**Setting the mean nearest-neighbour distance of NaO3 (I4/mcm) by varying the share of Na replaced by Rb**

The mean nearest-neighbour distance of NaO3 (I4/mcm) depends on the share of Na replaced by Rb. Runs with PBE in VASP are used to find where it comes to 1.71 Å, within 0.01 Å. Runs can only be done at 0, 25, 50, 75 and 100 %. Nothing in between is available.

The first run, at 0 %, gives 1.67 Å. Run 1 was at an end of the available range. The value was too low. The search continues on the one remaining side. Setting 25 % gives 1.69 Å. Joining the last two results by a straight line gives about 50 % for the target. At 50 %, the nearest setting, the result is 1.71 Å. That is close enough to the target of 1.71 Å, so the search stops here after three runs.